**Crystals of space group R-3m and the search for a wanted minimum direct gap**

We look among 12 crystals of space group R-3m for one whose minimum direct gap equals 8.7 eV to within 0.1 eV. Each candidate in turn receives an LAK calculation in VASP 6.6.1. Before these calculations, we relax the crystal structures with PBE. Each candidate comes with a known mean atomic mass, listed here.

| candidate | mean atomic mass (u) |
|---|---|
| YCuO2 | 46.11 |
| CaGa2P2 | 48.29 |
| Zr3Hf2O10 | 52.71 |
| SiGeO4 | 27.45 |
| LiHF2 | 11.49 |
| BaMgSe2 | 79.89 |
| Sc3AlN4 | 27.23 |
| KBiO2 | 70.02 |
| ZnPb3Se4 | 125.36 |
| SiGe | 50.36 |
| HgPb3Se4 | 142.26 |
| CdPb3Se4 | 131.24 |

The choice of the next candidate follows a trend seen in earlier results for crystals of space group R-3m: a higher mean atomic mass mostly comes with a smaller minimum direct gap. The search starts with Zr3Hf2O10. Its minimum direct gap is 4.3 eV. We are below the target and move to LiHF2, whose mean atomic mass of 11.49 u is lower. This gives 8.7 eV. The crystal therefore satisfies the condition, and the search stops here.